### Electron affinity among sheets that contain tungsten

The task is to find, among 11 sheets that contain tungsten, one with an electron affinity of 4.5 eV, within 0.1 eV. Candidates are calculated one by one with PBEsol in GPAW. Earlier calculations give the mean nearest-neighbour distance of each candidate:

```json
[
  {"candidate": "NbReWMoS8", "mean nearest-neighbour distance (Å)": 2.39},
  {"candidate": "WMo2Te6", "mean nearest-neighbour distance (Å)": 2.70},
  {"candidate": "WMoO4", "mean nearest-neighbour distance (Å)": 2.02},
  {"candidate": "WMo2Te2S4", "mean nearest-neighbour distance (Å)": 2.45},
  {"candidate": "WSe2", "mean nearest-neighbour distance (Å)": 2.52},
  {"candidate": "W2Te3S", "mean nearest-neighbour distance (Å)": 2.55},
  {"candidate": "W3MoSe8", "mean nearest-neighbour distance (Å)": 2.52},
  {"candidate": "WMoTe2Se2", "mean nearest-neighbour distance (Å)": 2.58},
  {"candidate": "WMoTeSe3", "mean nearest-neighbour distance (Å)": 2.55},
  {"candidate": "W3Te4S2", "mean nearest-neighbour distance (Å)": 2.54},
  {"candidate": "NbReW2S8", "mean nearest-neighbour distance (Å)": 2.39}
]
```

For sheets that contain tungsten, a larger mean nearest-neighbour distance mostly goes with a smaller electron affinity. We use this to pick the next candidate.

Start with WMo2Te6. Result: 3.7 eV.

The result is below the target. So the next pick is WMo2Te2S4, with a smaller mean nearest-neighbour distance of 2.45 Å. It gives 3.8 eV.

Since the result is too low, the next candidate has a smaller mean nearest-neighbour distance. This is NbReWMoS8, with 2.39 Å. Its result: 4.5 eV.

The tolerance is met, so this is the crystal we wanted.